Our question: at what biaxial strain in the (110) plane does the density of TiRh (P4/mmm) reach 8.57 g/cm³, within 0.01 g/cm³? We answer it with PBE calculations in VASP. We can only run the calculation at a fixed set of settings. These are -3, -2, -1 and 0 %.

First try: 0 %. This gives 8.37 g/cm³.

We are too low at the moment. Recall that stretching a crystal usually lowers its density. This points us to -2 %, which gives 8.50 g/cm³.

Draw a straight line through the last two runs. It reaches the target at about -3.1 %. The nearest available setting is -3 %. It gives 8.57 g/cm³.

This is close enough to the target of 8.57 g/cm³. We stop here.